This section looks for a crystal among 12 crystals that contain germanium whose band gap is 1.63 eV, within 0.20 eV. Candidates are calculated one after another with PBE0@PBE in GPAW 26.7.0. These calculations start from structures that had already been relaxed with PBE. Known values of mean atomic mass for all candidates are listed here.

```
candidate          mean atomic mass (u)
Si2Ge3SnN8 (Pm)                    36.1
Si3Ge3N8 (Pm)                      29.6
Hf2GeN4 (Pm)                       69.4
HfSiGe2O8 (Pmmm)                   40.0
Si2GeSnO8 (P2/m)                   31.3
SiGe (P6_3mc)                      50.4
Li2ZnGe2O6 (P2)                    29.1
ZrSi2GeO8 (P2/m)                   29.0
Si5Ge (P3m1)                       35.5
ZrSi2GeO8 (I-4m2)                  29.0
SiGe3O8 (C2)                       31.2
Zn2GeSnS6 (R3)                     51.4
```

For crystals that contain germanium, earlier results suggest that the band gap is mostly smaller where the mean atomic mass is higher. Candidates are chosen with this in mind.

1. A first calculation for Si3Ge3N8 yields a band gap of 5.30 eV.
2. That is too high, so a crystal with a higher mean atomic mass comes next: Zn2GeSnS6, with 51.4 u. It gives 1.31 eV.
3. A linear estimate from the last two results gives a mean atomic mass of about 49.7 u. With 50.4 u, SiGe is the closest of the remaining crystals, and it yields 1.45 eV.

This is the crystal that was looked for, so the search ends here.